Finding the thickness of a film with (001) faces that gives SiO2 (P4_12_12) a target mean nearest-neighbour distance

Using PBE in VASP 6.6.1, we looked for the thickness of a film with (001) faces at which the mean nearest-neighbour distance of SiO2 (P4_12_12) equals 1.5965 Å to within 0.0008 Å. Runs are only possible at the following settings: 7.1, 8.8, 10.6 and 12.4 Å.

Starting from 10.6 Å, the result is 1.6004 Å. Because the result is too high and the trend is not yet known, a second calculation follows at 12.4 Å, with 1.6040 Å.

The last step went the wrong way, so the next run is on the other side, at 8.8 Å. It gives 1.5961 Å. The result is within the tolerance, which completes the search after three runs.